This entry searches 12 crystals that contain vanadium for one with a band gap on the k-point mesh of 0.98 eV, within 0.10 eV. Candidates are calculated one by one with PBE+U in VASP 6.6.1. Gaps under 0.1 eV are given as zero. Earlier calculations give the volume per atom of each candidate:

| candidate | volume per atom (Å³) |
|---|---|
| BaV3O6 (R3m) | 11.5 |
| Nb2VO7 (Cm) | 13.9 |
| BaNb4V2O16 (Amm2) | 13.3 |
| Na5VO4 (Pmmn) | 15.0 |
| VTlOF4 (P2_1/c) | 17.7 |
| Ba3VRu2O9 (P6_3/mmc) | 13.5 |
| Li2VZnF7 (Imma) | 12.5 |
| BaSr3VO6 (R-3c) | 15.7 |
| CaPrV2O6 (Pmn2_1) | 11.8 |
| RbV4O8 (Cm) | 12.0 |
| Rb2K2V2O5 (P2_1/c) | 18.9 |
| Rb3V2O2F7 (C2/c) | 17.6 |

Among crystals that contain vanadium, those with a larger volume per atom mostly have a larger band gap on the k-point mesh. The search uses this. Starting with VTlOF4 gives a band gap on the k-point mesh of 2.96 eV. Above the target. A smaller volume per atom is needed, so Li2VZnF7 comes next, with 12.5 Å³. Its result is 2.41 eV. Too high, so the search moves to a smaller volume per atom. BaV3O6 has 11.5 Å³ and gives 0.00 eV. Below the target. A larger volume per atom is needed, so RbV4O8 comes next, with 12.0 Å³. Its result is 0.97 eV. This crystal meets the target. Done.